This memo records a search for the share of S replaced by Se at which PbS2 (Fd-3m) reaches a lattice parameter a of 11.136 Å, give or take 0.020 Å. All runs use HSE06 in the unnamed plane-wave code. For this check, calculations are possible at 0, 37.5, 62.5, 75 and 100 % only, and I cannot add intermediate settings.

My first setting was 0 %, which gives 10.798 Å. I began at one end of the available settings. The value was too low, so the only settings left to try were on one side, and I continued with 62.5 %. It gave 11.089 Å. From the last two runs, a linear estimate points to about 73 %, so I chose 75 % as the nearest available setting. It gives 11.146 Å. The result is within tolerance of the target, so no further runs are needed. Total: three runs.

I list the runs here in the sequence in which I carried them out.

| share replaced (%) | a (Å) |
|---|---|
| 0 | 10.798 |
| 62.5 | 11.089 |
| 75 | 11.146 |